### Finding the pressure at which ScTaSn2O6 (Fm-3m) reaches a given lattice parameter a

Problem: find the pressure for which the lattice parameter a of ScTaSn2O6 (Fm-3m) equals 8.039 Å within a tolerance of 0.010 Å. Calculations use r2SCAN in VASP 6.6.1. Consider only 0, 5, 10 and 20 GPa, since runs at any other setting are not possible here.

The first run, at 0 GPa, gives 8.116 Å. The current result is too high. It is known that pressure usually shortens the lattice parameters. The search therefore moves to 5 GPa, which gives 8.043 Å. This lies within the tolerance, and the search ends.